Which of 13 crystals that contain arsenic has a bulk modulus of 71 GPa, within 1 GPa? We calculate the bulk modulus with PBE in VASP, one candidate at a time. Earlier calculations give the mean nearest-neighbour distance of each candidate, as the following table lists.

```json
[
  {"candidate": "Al4As3P", "structure": "R3m", "mean nearest-neighbour distance (Å)": 2.442},
  {"candidate": "Al3InSbAs3", "structure": "R3m", "mean nearest-neighbour distance (Å)": 2.550},
  {"candidate": "Ta2AsP", "structure": "Pc", "mean nearest-neighbour distance (Å)": 2.563},
  {"candidate": "Al2GaInSb2As2", "structure": "Pm", "mean nearest-neighbour distance (Å)": 2.570},
  {"candidate": "AsTe", "structure": "rock salt", "mean nearest-neighbour distance (Å)": 2.967},
  {"candidate": "Ga2In3As4P", "structure": "R3m", "mean nearest-neighbour distance (Å)": 2.542},
  {"candidate": "Al2GaSb2As", "structure": "P3m1", "mean nearest-neighbour distance (Å)": 2.588},
  {"candidate": "Al2In2AsP3", "structure": "Cmm2", "mean nearest-neighbour distance (Å)": 2.458},
  {"candidate": "AlGaBiAs", "structure": "Pmm2", "mean nearest-neighbour distance (Å)": 2.593},
  {"candidate": "Al4B2Sb4AsP", "structure": "P3m1", "mean nearest-neighbour distance (Å)": 2.377},
  {"candidate": "GaInAs2", "structure": "Cm", "mean nearest-neighbour distance (Å)": 2.537},
  {"candidate": "ZnGeAs2", "structure": "R3m", "mean nearest-neighbour distance (Å)": 2.459},
  {"candidate": "AlGa2As3", "structure": "Imm2", "mean nearest-neighbour distance (Å)": 2.483}
]
```

The choice of the next candidate follows a trend seen in earlier results for crystals that contain arsenic: a larger mean nearest-neighbour distance mostly comes with a lower bulk modulus.

The first candidate is Ga2In3As4P, and its bulk modulus comes out as 54 GPa. Too low a value calls for a smaller mean nearest-neighbour distance. With 2.483 Å, AlGa2As3 fits, and its calculation yields 63 GPa. From a linear estimate through the last two points, the target requires a mean nearest-neighbour distance near 2.431 Å. The nearest remaining candidate is Al4As3P, at 2.442 Å, which gives 71 GPa. The crystal therefore satisfies the condition, and the search stops here.